### A wanted minimum direct gap among crystals of space group C2/m: search notes

I go through 11 crystals of space group C2/m one by one, calculating the minimum direct gap with r2SCAN in GPAW, until one is within 0.100 eV of 1.036 eV. I collect the volume per atom of each candidate from earlier calculations in the table below.

```
candidate   volume per atom (Å³)
NaN3                       13.90
Ca2TaBiO6                  13.95
Ge3Te2Se                   24.91
Hf2SiGeO8                  10.58
Al2Sn2O7                   12.74
Pb6Te2SeS3                 29.54
Si3Ge                      20.82
HfSi3S8                    18.36
Si                         21.01
HfZnTl2S4                  23.10
Si3SnO8                     8.81
```

Earlier results for crystals of space group C2/m show that those with a larger volume per atom mostly have a smaller minimum direct gap. I use this to choose the next candidate.

First candidate: Ca2TaBiO6. Its minimum direct gap comes out as 2.828 eV. Since the value is too high, I pick Si, whose volume per atom is larger at 21.01 Å³. Result: 0.717 eV. Linear estimate: a volume per atom of about 19.94 Å³. Among the remaining crystals Si3Ge comes closest at 20.82 Å³. It gives 1.082 eV. This crystal meets the target of 1.036 eV, and the search is over.